### Solution: choosing among crystals that contain barium by transverse speed of sound

The task is to find, among 10 crystals that contain barium, a crystal whose transverse speed of sound is 3.60 km/s to within 0.07 km/s. The transverse speed of sound is computed with LDA in SIESTA, one crystal after another.

Before starting, it helps to collect what earlier calculations tell us about the volume per atom of each candidate:

| candidate | volume per atom (Å³) |
|---|---|
| BaLi2S2 (P-3m1) | 21.61 |
| BaSrScTaO6 (F-43m) | 13.09 |
| Ba2CaMoO6 (Fm-3m) | 14.14 |
| BaO (rock salt) | 20.17 |
| Ba2ZrTaO6 (Fm-3m) | 13.76 |
| BaSrNb2O6 (P4/mmm) | 12.97 |
| Ba2LiBrO6 (Fm-3m) | 12.51 |
| Ba3SrCl8 (Pm-3m) | 29.33 |
| BaMg3O4 (Pm-3m) | 13.34 |
| BaF2 (fluorite) | 18.60 |

Among crystals that contain barium, a larger volume per atom has so far mostly gone with a lower transverse speed of sound. This guides the choice of the next candidate. Starting with BaSrNb2O6, we find a transverse speed of sound of 4.01 km/s. The value exceeds the target. Next is Ba2ZrTaO6, with a larger volume per atom, namely 13.76 Å³. The calculation gives 3.64 km/s. That makes it the crystal we set out to find.